## NbInS2O2 (P2_1): finding the biaxial strain in the (001) plane that gives the wanted strain normal to the plane

This report tracks a search: we vary the biaxial strain in the (001) plane for NbInS2O2 (P2_1) until its strain normal to the plane reaches -0.78 % within 0.09 %, calculating with PBEsol in VASP 6.6.1. At present the workflow accepts just the settings -1.6, -0.8, +0.8 and +1.6 %.

At -0.8 %, the first calculation yields 0.43 %. The result so far is too high. Since a crystal that is stretched in a plane usually gets thinner across it, the search moves to +0.8 %, which gives -0.41 %.

A linear estimate from the last two runs puts the target near +1.50 %. We run the nearest available setting, +1.6 %, and get -0.80 %. That meets the tolerance, and the search for -0.78 % ends here.